For Ta2C (CdI2 type), the aim is an in-plane stress of -5.9 GPa within 1.0 GPa. The biaxial strain in the (0001) plane is varied, and each setting is calculated with PW91 in ABINIT 10.8.3. Only the settings -2, -1, +1 and +2 % were available for the runs.

The initial setting is +2 %, and it gives 10.0 GPa. With the value too high, the choice of the next setting follows from the fact that more stretching needs more tensile stress. Accordingly, -1 % is tried next, and it yields -5.7 GPa. This is within the tolerance, and the search ends with two runs in total.